This section determines the biaxial strain in the (0001) plane for which CoRh (WC type) attains a Fermi velocity of 3.24 ×10⁵ m/s, to within 0.01 ×10⁵ m/s, using rev-vdW-DF2 calculations in VASP. For this question, the available settings are 0, +1, +2 and +3 %. Runs at any setting in between cannot be made.

As a starting point, a run at 0 % yields 3.34 ×10⁵ m/s.
The search began at one of the two extreme settings, and the value obtained there was too high. This leaves only the settings on a single side as options, and +2 % was run next. It gave 3.25 ×10⁵ m/s.
This result lies close enough to the target, so no further runs are needed.